Adjusting the biaxial strain in the (010) plane to give LaLuAl2O6 (Pmma) a chosen density

The question here is at which biaxial strain in the (010) plane the density of LaLuAl2O6 (Pmma) reaches 7.35 g/cm³, within 0.02 g/cm³. Calculations with PBE in VASP 6.6.1 answer it. Since the calculations can only be done at -3.6, -2.4, -1.2 and 0 %, the question really comes down to which of these settings gets closest.

Starting at 0 %, the value is 7.23 g/cm³. The current result is too low, and stretching a crystal usually lowers its density. Putting those two together, the next setting to try was −1.2 %. It gave 7.36 g/cm³. This is close enough to the target of 7.35 g/cm³, and the search ends after two runs.